The goal is a mean nearest-neighbour distance of 2.795 Å, within 0.030 Å, among 11 crystals of three elements. We calculate candidates one by one with rSCAN in GPAW 26.7.0.

We start from the mean atomic mass, already known for all candidates:

| candidate | structure | mean atomic mass (u) |
|---|---|---|
| NiReSb | half-Heusler | 122 |
| SrSiO3 | cubic perovskite | 33 |
| Al4AsP3 | Amm2 | 34 |
| AgNO3 | R3m | 34 |
| AlCo2Si2 | P-3m1 | 40 |
| Ti2ZnPd | P4/mmm | 67 |
| LiPd2Pb | Heusler | 107 |
| GaIn2As3 | I-4m2 | 87 |
| V2GeC | R3m | 47 |
| YAlP2 | P3m1 | 44 |
| Al2CuRu | P4/mmm | 55 |

We choose candidates using a trend from earlier results for crystals of three elements: where the mean atomic mass is higher, the mean nearest-neighbour distance is mostly larger.

1. We start with Al2CuRu, which gives 2.568 Å.
2. The value falls short, and Ti2ZnPd (mean atomic mass 67 u, which is higher) comes next, giving 2.715 Å.
3. We need a higher result, so we take GaIn2As3, with a higher mean atomic mass of 87 u. The calculation gives 2.561 Å.
4. The result for GaIn2As3 runs against the rule of thumb, so other factors besides the mean atomic mass play a part. We need a higher result, so we take LiPd2Pb, with a higher mean atomic mass of 107 u. The calculation gives 2.789 Å.

The search therefore ends with this crystal as the one we are looking for.